## Which of the crystals that contain silver has the wanted transverse speed of sound

This search covers 14 crystals that contain silver. The target is a transverse speed of sound of 1.41 km/s, within 0.06 km/s, and each candidate gets its own MACE-MPA-0 run in MACE. For all candidates, the mean atomic mass is known in advance:

| candidate | structure | mean atomic mass (u) |
|---|---|---|
| GaAgSe2 | I-42d | 83.9 |
| MgAg6P4 | P-6m2 | 72.3 |
| Ag8SbAs3 | Amm2 | 100.8 |
| Li4ZnGaAg2 | R3m | 47.3 |
| Ag6AsPO6 | R3 | 60.7 |
| K2AgBi | Cmcm | 98.8 |
| InNiAg | P3m1 | 93.8 |
| Al2NiAg | R3m | 55.1 |
| CuAg2Sn | Pm | 99.5 |
| CoAg | P-3m1 | 83.4 |
| Ag2PbTe3 | Cc | 134.3 |
| MnCuAg2 | P4/mmm | 83.6 |
| Al5InAg6O12 | P-31m | 45.4 |
| NiAg | R-3m | 83.3 |

For crystals that contain silver, those with a higher mean atomic mass mostly have a lower transverse speed of sound. We use this to choose the next candidate.

We start with MnCuAg2, which gives 1.85 km/s. Above target. Ag8SbAs3 has a higher mean atomic mass, 100.8 u, and gives 1.17 km/s. A straight line through the last two results puts the target at a mean atomic mass of about 94.7 u. Of the remaining crystals, InNiAg comes nearest (93.8 u). It gives 1.59 km/s. The linear estimate is a mean atomic mass of about 96.8 u. The closest remaining candidate is K2AgBi, at 98.8 u, which gives 1.42 km/s. This is the crystal we wanted. We stop here.